We look for the biaxial strain in its plane that brings the film height of GaIn5Se6 (single layer) to 5.483 Å within 0.007 Å, calculating with r2SCAN in VASP. We can perform runs at -1.5, -0.75, 0, +0.75 and +1.5 %, but at no other settings.

Starting at -0.75 %, the result is 5.448 Å. Since the result is too low and the direction of change is not yet known, a second setting, +0.75 %, is tested. It gives 5.379 Å. The last two runs, joined by a straight line, point to roughly -1.51 %. The closest setting that can be used is -1.5 %, and it yields 5.481 Å. With this the target of 5.483 Å is met within the tolerance, and the search is complete.

The table below lists all runs described above, in the order in which they were carried out.

\begin{tabular}{lr}
\hline
strain (\%) & height (Å) \\
\hline
-0.75 & 5.448 \\
0.75 & 5.379 \\
-1.5 & 5.481 \\
\hline
\end{tabular}